Search over biaxial strain in the (001) plane for a wanted in-plane stress of FeCoB2 (P2_1/m)

The biaxial strain in the (001) plane at which the in-plane stress of FeCoB2 (P2_1/m) reaches -4.03 GPa, within 0.70 GPa, was determined by calculations with PBE in VASP 6.6.1. The answer has to be looked for among -1.6, -0.8, +0.8 and +1.6 %, since runs are possible at these settings only.

First, a run at +0.8 % was made, giving 3.42 GPa. The run so far gave a value that is too high, and more stretching needs more tensile stress. This points towards -0.8 %, which was run next and gave -3.61 GPa. This lies within the tolerance, and the search was stopped after two runs.